Goal: find a crystal among 12 crystals of space group R-3 with a volume per atom of 11.451 Å³ ± 0.500 Å³. Each candidate gets its own PET-OMat-S run in UPET.

Known mean atomic mass for all candidates:

| candidate | mean atomic mass (u) |
|---|---|
| CaSnF6 | 34 |
| Mo6SnS8 | 63 |
| LiAlC2O6 | 15 |
| Ni3PtAs8 | 81 |
| Mg3FeS8 | 32 |
| AgMo6S8 | 63 |
| Tl6TeO6 | 112 |
| NbAl10W | 46 |
| Ta3Ni4 | 111 |
| Cr2S3 | 40 |
| TlMo6Te8 | 120 |
| LaTiO3 | 47 |

Earlier results for crystals of space group R-3 show that those with a higher mean atomic mass mostly have a larger volume per atom as well. That guides which candidate to try.

1. First candidate: CaSnF6. Its volume per atom comes out at 18.387 Å³.
2. That's too high, so next is a crystal with a lower mean atomic mass: LiAlC2O6, at 15 u. It gives 9.014 Å³.
3. The last two results, joined by a straight line, point to a mean atomic mass of about 20 u. Among the candidates left, Mg3FeS8 is nearest, with 32 u, and gives 17.401 Å³.

Nothing found after three runs. The goal was 11.451 Å³, and the results point to a mean atomic mass somewhere between 15 u and 32 u. No candidate left to try sits in that range. The nearest value came from LiAlC2O6, with 9.014 Å³.